A search among crystals that contain gallium for a given mean nearest-neighbour distance

To find a crystal among 13 crystals that contain gallium whose mean nearest-neighbour distance equals 2.66 Å within 0.02 Å, we calculated the mean nearest-neighbour distance candidate by candidate using PET-OMat-S+D3(BJ) in UPET.

As a guide to the search, the table below lists the mean atomic mass of each candidate, which is already known.

| candidate | structure | mean atomic mass (u) |
|---|---|---|
| Ga5InSb3As3 | P3m1 | 87.8 |
| Ga2In2Sb3As | Pm | 101.2 |
| AlGa3InAsP4 | Cm | 55.0 |
| Al3Ga2InSb6 | Pm | 88.8 |
| Al2Ga6TeSe7 | P3m1 | 72.0 |
| Al3Ga3AsP5 | P3m1 | 43.3 |
| GaIn5N6 | P31m | 60.7 |
| GaTe | P6_3mc | 98.7 |
| YGa2InN4 | I-4 | 49.9 |
| Ga3AlAs4 | Pmm2 | 67.0 |
| GaInTe2 | P-3m1 | 109.9 |
| Sc6Ga2InN9 | P-31m | 36.1 |
| Ga5Sb3AsP | P1 | 82.0 |

Among crystals that contain gallium, earlier results indicate that a higher mean atomic mass is mostly accompanied by a larger mean nearest-neighbour distance. This relation was used to select the next candidate.

We began with Al3Ga3AsP5, for which the calculation yields 2.37 Å.

This is below the target, so we turned to a crystal with a higher mean atomic mass, namely Al2Ga6TeSe7 (72.0 u), which gives 2.48 Å.

The value falls short of the target, and we therefore selected Al3Ga2InSb6, whose mean atomic mass of 88.8 u is higher. Its calculation gives 2.67 Å.

This candidate is accordingly the crystal in question, which brought the search to an end.